### Target density of AlBAs2 (P-4m2): scan over biaxial strain in the (001) plane

This search looked for the biaxial strain in the (001) plane at which AlBAs2 (P-4m2) had a density of 4.250 g/cm³, within 0.009 g/cm³. All runs used PBE+D3(BJ) in CP2K 2026.2. Runs were limited to -1, 0, +1 and +2 %, and the answer was sought among these settings only.

A first run was made at −1 %. It gave 4.371 g/cm³.

Because stretching a crystal usually lowers its density, a value that was too high pointed towards +1 %. The run at +1 % gave 4.252 g/cm³.

This was within the tolerance, and the search ended there.